Using MACE and MACE-MPA-0, we sought the thickness of a film with (10-11) faces at which the surface energy of GeO2 (P3_121) comes to 1.20 J/m², with a tolerance of 0.01 J/m². We can run at 3.4, 6.9, 10.3 and 13.8 Å and at no other setting.

Starting at 10.3 Å, we obtain 1.18 J/m². This falls short of the target, but a single run cannot show the direction. At 3.4 Å, the second run yields 1.06 J/m². The step went astray. At 13.8 Å, on the other side, the result is 1.20 J/m². This lies close enough to the target of 1.20 J/m², and the search is complete after three runs.

All runs, in the order made:

| thickness (Å) | surface energy (J/m²) |
|---|---|
| 10.3 | 1.18 |
| 3.4 | 1.06 |
| 13.8 | 1.20 |